### Biaxial strain in the (001) plane required for a target volume per atom in SnO2 (P4_2/mnm)

Target: a volume per atom of 12.152 Å³ for SnO2 (P4_2/mnm), within 0.030 Å³. Parameter: biaxial strain in the (001) plane. Method: rigid-ion Morse in LAMMPS 22 Jul 2025. Only the settings -2, -1, 0, +1 and +2 % can be run.

Run 1 at 0 % gives 11.967 Å³. Stretching a crystal usually gives it more volume, and the value so far is too low. The next run accordingly uses +1 % and yields 12.134 Å³. This meets the target of 12.152 Å³ within the tolerance, and the search stops here.